Search over biaxial strain in the (0001) plane for a target density of HfSeS (P-3m1)

At which biaxial strain in the (0001) plane does the density of HfSeS (P-3m1) reach 7.47 g/cm³, within 0.03 g/cm³? LDA calculations in GPAW answer this. You can run the calculation at -1.5, 0, +1.5 and +3 %, but at no other setting.

A first calculation at 0 % yields 7.31 g/cm³. So far the result is too low, and stretching a crystal usually lowers its density. The search therefore moves to -1.5 % and obtains 7.49 g/cm³. That meets the target 7.47 g/cm³ within the tolerance. Search complete after two runs. Between the runs, interpolation gives about -1.33 % for a value of exactly 7.47 g/cm³.